This search targets a band gap of 2.247 eV, within 0.005 eV, for Na3AlP2 (Ibam). The variable is the biaxial strain in the (001) plane, and HSE06@PBE calculations in GPAW supply each value. Before these calculations, the crystal structures had been relaxed with r2SCAN. We restrict the runs to -4.5, -3, -1.5 and 0 %, and no intermediate settings are computed.

The search starts at 0 %, where the result is 2.204 eV.

With the first run at the edge of the range and its value too low, every remaining candidate lies on one side. The search turns to -1.5 % and obtains 2.246 eV. The value now falls within the tolerance, which ends the search after two runs.